Take 15 crystals of three elements. We look for a formation energy of -1.94 eV/atom, with a tolerance of 0.10 eV/atom. We calculate one crystal after another with MACE-MPA-0 in MACE 0.3.16.

Here is the mean nearest-neighbour distance of each candidate. We know these from earlier calculations.

| candidate | structure | mean nearest-neighbour distance (Å) |
|---|---|---|
| Bi2Se2O | P4/nmm | 2.6183 |
| Al2Ni7Si2 | P-6m2 | 2.3497 |
| SnSiO4 | P2_1/c | 1.8279 |
| Hf2TiO6 | I4/mmm | 2.1534 |
| Zn3PbS4 | P3m1 | 2.4163 |
| CaCdGe | P-62m | 2.9090 |
| ZrGeO4 | Pmc2_1 | 1.9497 |
| Co3RuSi8 | Cmmm | 2.3304 |
| MnNi6Pt | P4/mmm | 2.5326 |
| Na6S5O | P3 | 2.2943 |
| NbSi4C5 | Imm2 | 1.9167 |
| GdHgPb | P6_3/mmc | 3.1690 |
| W3Si5Ge | Fmm2 | 2.6049 |
| ZnCoTe2 | R-3m | 2.6899 |
| AlAg6Sn | Pmm2 | 2.8940 |

Among crystals of three elements, earlier results link the two properties. A larger mean nearest-neighbour distance mostly comes with a higher formation energy. That guides the next choice.

We start with AlAg6Sn. The result is -0.03 eV/atom. Too high. We move to Hf2TiO6, whose mean nearest-neighbour distance is smaller at 2.1534 Å. That gives -3.39 eV/atom. Draw a straight line through the last two results. It puts the target at a mean nearest-neighbour distance of about 2.4730 Å. Of the crystals left, Zn3PbS4 comes nearest, at 2.4163 Å. It gives -0.66 eV/atom. The last two results define a straight line. That line reaches the target near a mean nearest-neighbour distance of 2.2930 Å. So we take Na6S5O, at 2.2943 Å, and get -0.92 eV/atom. Let me write down the range: 2.1534 Å to 2.2943 Å. That is where the mean nearest-neighbour distance of the crystal we want should fall, given the rule and the results so far. Next to it go the untried candidates. None of them fits inside the range. The search closes after four runs, with Na6S5O nearest at -0.92 eV/atom.